At what strain along [11-20] under uniaxial stress does GaS (R-3m) reach a minimum direct gap of 1.18 eV, within 0.02 eV? I addressed this with a series of LDA calculations in GPAW 26.7.0. Calculations can be carried out only at the following settings: -1.2, 0, +1.2 and +2.4 %.

The first run, at 0 %, gave 1.43 eV. With the result above the target and no direction yet known, I tried +1.2 % next, which gave 1.31 eV.

From a linear estimate through the last two points, the target should lie at roughly +2.5 %. I chose +2.4 % as the nearest available setting, which gave 1.19 eV. With this value inside the tolerance, I stopped the search after three runs in total.